The task is to determine the pressure that brings the density of Sn6As3I2Cl (C2/m) to 5.82 g/cm³, allowing a deviation of 0.01 g/cm³. Each run is a MACE-MPA-0 calculation in MACE. Consider only 0, 0.5, 1 and 1.5 GPa, since runs at any other setting are not possible here.

The first run, at 0 GPa, gives 5.58 g/cm³. The current result is too low. It is known that pressure raises the density. The search therefore moves to 0.5 GPa, which gives 5.67 g/cm³. A linear estimate based on the last two runs gives about 1.33 GPa. At 1.5 GPa, the nearest available setting, the result is 5.82 g/cm³. This meets the target of 5.82 g/cm³ within the tolerance. The search ends after three runs.